We look for the pressure at which SrSiO3 (cubic perovskite) has a static permittivity of 15.24. A difference of 0.20 is allowed. The runs use PBEsol in the unnamed plane-wave code. The choice is limited to 0, 5, 10 and 15 GPa. A run at a setting in between is not possible.

The first setting is 0 GPa. It gives 19.92. The first setting lies at the end of the range. Its value is too high. So the search continues on the one side that is left, with 5 GPa. This gives 17.58. A straight line through the last two runs reaches the target at about 10.0 GPa. The nearest available setting is 10 GPa. It gives 15.98. We moved the right way but not far enough. At 15 GPa we get 14.82. We end with the pair 10 GPa and 15 GPa. They are neighbours, and their results lie on either side of 15.24. Neither is within the tolerance. The closer one is 15 GPa, at 14.82. Along a straight line between the two results, the target would be reached at about 13.2 GPa.